Finding the thickness of a film with (110) faces that gives AlSb (zinc blende) the wanted electron affinity

So here's the problem: for AlSb (zinc blende), what thickness of a film with (110) faces gives an electron affinity of 4.904 eV, to within 0.040 eV? We'll work it out with PBE calculations in CP2K. The set of possible runs is limited to 6.6, 11, 15.4 and 19.8 Å.

At 15.4 Å, the first calculation comes out at 4.254 eV. We're below the target, and from one run we can't see which way to go. The next run, at 19.8 Å, gives 4.154 eV.

Wrong direction. So we switch to the other side and try 11 Å, which gives 4.298 eV. We're closer but still short of the target, so we go on to 6.6 Å. That gives 4.920 eV. So the result falls within the tolerance, and the search is finished after four runs.